The question addressed here is which of 12 crystals that contain sulfur reaches a longitudinal speed of sound of 3.31 km/s, allowing a deviation of 0.10 km/s. Candidates were calculated singly with PET-OMat-S+D3(BJ) in UPET 0.3.1. Earlier calculations provide the volume per atom for every candidate, as given in the following table.

\begin{tabular}{lrr}
\hline
candidate & structure & volume per atom (Å³) \\
\hline
LaScB2S6 & R-3 & 21.500 \\
Mg6TeS5 & C2 & 23.737 \\
LiAl5S8 & F-43m & 17.505 \\
Mg2TeS & P3m1 & 27.152 \\
TiSnS4 & Imma & 21.032 \\
Zn3Cd3Te4S2 & Pm & 28.076 \\
Zn3CdSeS3 & R3m & 21.578 \\
Ag2BiPS4 & C2/m & 19.190 \\
K2Na2H4Se3S & Cm & 21.387 \\
Cd3HgTeSe2S & Cm & 29.360 \\
FeSeS & P2\_12\_12 & 14.681 \\
Zn4Te2SeS & Pm & 24.579 \\
\hline
\end{tabular}

In earlier results for crystals that contain sulfur, crystals with a larger volume per atom have mostly shown a lower longitudinal speed of sound. This observation is used to choose among the candidates.

The search begins with Zn3CdSeS3, which gives 4.71 km/s.

The next candidate is Mg2TeS, selected for its larger volume per atom of 27.152 Å³, since the previous value was too high. Its result is 4.40 km/s.

As the result exceeds the target, the search moves to a larger volume per atom. The next candidate, Cd3HgTeSe2S (29.360 Å³), yields 3.24 km/s.

This crystal meets the target within the tolerance and is the one sought.